Calculations with PBE in CP2K are used to find the biaxial strain in the (001) plane at which the band gap of TiSi2C3 (I-4m2) comes to 0.960 eV, to within 0.005 eV. Calculations are available only at -2, -1, 0, +1 and +2 %.

Starting at 0 %, the calculation gives 0.940 eV. This is below the target. As a single run does not show which direction to take, a second run is made at -1 %. It gives 0.918 eV. A straight line through the two most recent results suggests the target near +0.9 %. The closest available setting is at +1 %, and there the value is 0.958 eV. This is within the tolerance of the target, and the search ends here.